## Searching among crystals of four elements for a crystal with a chosen minimum direct gap

This search looks among 13 crystals of four elements for a minimum direct gap of 3.9 eV within 0.2 eV. Each candidate is calculated in turn with rSCAN in GPAW. Relaxation of the structures had been done with PBE before this step.

Known values of mean atomic mass for the candidates are collected below.

```
candidate,mean atomic mass (u)
Ca4LiGaAs4 (Cm),53.7
HfSi2SnO8 (Immm),40.1
GaAgAsCl (I2_12_12_1),72.0
CsRb3Br2F2 (I4/mmm),73.4
Mg2TiSiO6 (R3),22.1
ZrSiGe2O8 (C2),32.7
ZnHgSeS (R3m),94.3
GaInAsP (Pmm2),72.6
GaInTeSe (C2),97.8
Li3PSe2S2 (Fmm2),34.2
SiGe2SnS5 (Cm),50.3
ScGaIn2N4 (P3m1),50.0
ZnGeSn2O4 (Cm),54.9
```

For crystals of four elements, earlier results indicate that minimum direct gap mostly falls where mean atomic mass is higher. The search uses this to pick candidates.

1. The search begins with ZnHgSeS, which gives 0.6 eV.
2. The value lies below the target. A candidate with a lower mean atomic mass is needed. ScGaIn2N4, at 50.0 u, gives 1.2 eV.
3. Too low. Next is Mg2TiSiO6, whose mean atomic mass of 22.1 u is lower, with a result of 3.9 eV.

Here the result is within the tolerance around the target 3.9 eV, so this is the crystal sought.